How the mean nearest-neighbour distance of InSe (P6_3/mmc) depends on strain along [1-100] under uniaxial stress: status of the search

This part concerns InSe (P6_3/mmc). Using rVV10 calculations in VASP 6.6.1, I search for the strain along [1-100] under uniaxial stress at which its mean nearest-neighbour distance is 2.7085 Å, give or take 0.0005 Å. I have set up calculations at -1, 0, +1 and +2 % only. Settings between these values are not possible.

At −1 % I get 2.6982 Å. The value so far was too low. Since stretching a crystal usually moves its atoms apart, I moved to +1 %, on the side this points to, and obtained 2.7066 Å. I kept going in the same direction, to +2 %, since the last step was not large enough. This gave 2.7086 Å. That is close enough to the target of 2.7085 Å, and the search ends here. An interpolation between the runs places the setting for exactly 2.7085 Å near +1.95 %.

For reference, here are the runs from this report in the order in which I carried them out.

| strain (%) | mean nearest-neighbour distance (Å) |
|---|---|
| −1 | 2.6982 |
| 1 | 2.7066 |
| 2 | 2.7086 |